Zn3HgS4 (P3m1): finding the biaxial strain in the (10-10) plane that gives the wanted in-plane stress

At what biaxial strain in the (10-10) plane does the in-plane stress of Zn3HgS4 (P3m1) reach -2.50 GPa, within 0.20 GPa? We answer this with PBEsol calculations in VASP 6.6.1. The calculations can be done at -2, -1, +1 and +2 %. No other settings are available.

We start at +2 %. The result is 2.40 GPa. The last value was too high. Since more stretching needs more tensile stress, the right move is toward +1 %. The result there is 1.21 GPa. A straight line through the last two points meets the target at roughly -2.1 %. So we try -2 % next. The result is -2.48 GPa. That is within the tolerance, so the search stops here.

All the runs above are gathered in the next table. The order is the order in which they were run.

```
strain (%)  in-plane stress (GPa)
2                            2.40
1                            1.21
-2                          -2.48
```